My target is a mean nearest-neighbour distance of 2.1750 Å for Rb4PdPtC4 (P-3m1), with a tolerance of 0.0040 Å. I vary the biaxial strain in the (0001) plane and calculate each setting with PBEsol in VASP 6.6.1. I have set up calculations at -3, -1.5, 0, +1.5 and +3 % only. Settings between these values are not possible.

I started at −1.5 %, which gives 2.1366 Å.

The value so far was too low. Since stretching a crystal usually moves its atoms apart, I moved to +1.5 %, on the side this points to, and obtained 2.1731 Å. This result lies within the tolerance, and I ended the search at this point.